Runs with r2SCAN in GPAW 26.7.0 were used to locate the pressure at which the density of GeSe (rock salt) equals 5.963 g/cm³ to within 0.010 g/cm³. Only 0, 1, 2 and 3 GPa are available as settings for the runs.

I started at 1 GPa, which gives 5.807 g/cm³. So far the value is too low. The next setting follows from the fact that pressure raises the density, which points to 2 GPa. Its result is 5.889 g/cm³. Drawing a straight line through the last two results gives roughly 2.9 GPa. The next run is at 3 GPa, the nearest available setting, and gives 5.968 g/cm³. With this result inside the tolerance, the search is complete after three runs.